This section searches for the share of P replaced by As that brings the mean nearest-neighbour distance of MgP4 (P2_1/c) to 2.5203 Å, within 0.0100 Å. All runs use PET-OMat-S in UPET. Only the settings 0, 12.5, 50, 75 and 100 % are open to us for calculations.

We begin with a run at 12.5 %, which gives 2.2956 Å.

The value lies below the target. Since a single run does not tell us the direction, we try 75 % next and obtain 2.4281 Å.

We are moving the right way but have not yet reached the target, so we continue to 100 % and obtain 2.5145 Å.

The result falls within the tolerance, so no further run is needed.